### A crystal with a chosen bulk modulus from among crystals that contain platinum

The task is to find one of 12 crystals that contain platinum whose bulk modulus is 201.16 GPa, within 5.00 GPa. The bulk modulus is obtained from calculations with PET-OMat-S in UPET, made for a single candidate at a time. For each of the candidates, the volume per atom has been determined in previous calculations. The values are as follows.

\begin{tabular}{lr}
\hline
candidate & volume per atom (Å³) \\
\hline
CuPtIrRu (P4mm) & 14.0 \\
Fe2Ni2Pd3Pt (Amm2) & 13.6 \\
Al2PtIr (P4/mmm) & 14.3 \\
CoPtSi2Ge2 (R-3m) & 15.7 \\
TiAl2Pt3 (P-3m1) & 15.3 \\
Fe4NiPdPt2B4 (Amm2) & 10.4 \\
CoPtSiGe (Pmn2\_1) & 14.4 \\
Ni2PdPt (I-4m2) & 13.3 \\
FeNiPtW (P4mm) & 13.7 \\
Pt3IrSi2Ge2 (Pm) & 15.8 \\
LaPtSb (half-Heusler) & 26.9 \\
Rb4CrPtF12 (R-3m) & 18.7 \\
\hline
\end{tabular}

Earlier results for crystals that contain platinum show that those with a larger volume per atom mostly have a lower bulk modulus. This guides the choice among the candidates.

For the first candidate, CoPtSi2Ge2, the bulk modulus is found to be 127.63 GPa.

Since the result falls short of the target, we turn to a smaller volume per atom and take Fe4NiPdPt2B4, with 10.4 Å³, which gives 199.32 GPa.

This meets the target 201.16 GPa within the tolerance, and the search among the crystals concludes after two runs.